We next determine the share of Cd replaced by Mg that gives ZnCdO2 (P3m1) a density of 5.3 g/cm³, within 0.1 g/cm³, through a series of MACE-MPA-0+D3(BJ) calculations in MACE. Runs are available at 0, 25, 50, 75 and 100 % and at no other settings.

A first run at 75 % returns 4.8 g/cm³.
This is too low, and a single run does not tell us which way to go, so we made a second run at 100 %. It gives 4.2 g/cm³.
Following a straight line through the two most recent runs, we expect the target around 54 %. At 50 %, the nearest available setting, we obtain 5.3 g/cm³.
The result falls within the tolerance, so this setting is the one we keep.